For PdTe2 (CdI2 type), the biaxial strain in the (0001) plane is sought at which the volume per atom comes to 23.86 Å³, with a tolerance of 0.02 Å³. Each run is a PBEsol calculation in GPAW 26.7.0. Calculations are available only at -0.8, 0, +0.8 and +1.6 %.

The initial run is made at +1.6 % and gives 24.03 Å³. It is known that stretching a crystal usually gives it more volume. Given a result that is too high, the search continued with 0 %, which gave 23.71 Å³.

A linear estimate from the last two runs places the target near +0.75 %. The closest setting that can be used is +0.8 %, and it yields 23.87 Å³. With this result inside the tolerance, the search is complete.